Calculations with PBE+D3(BJ) (unnamed code) are used to find the pressure that brings the effective electron mass of AlB3N4 (Imm2) to 0.61 mₑ, within 0.01 mₑ. Calculations are available only at the following settings: 0, 1, 2 and 4 GPa.

Starting at 0 GPa, the calculation returns 0.67 mₑ. An extreme setting was tried first. Its result was too high, which leaves only the settings on one side of it. Of these, 2 GPa is run next and gives 0.56 mₑ. Taking the last two results as linear gives about 1.1 GPa for the target. The nearest available setting is 1 GPa, with 0.60 mₑ. The target of 0.61 mₑ is thus reached within tolerance after three runs.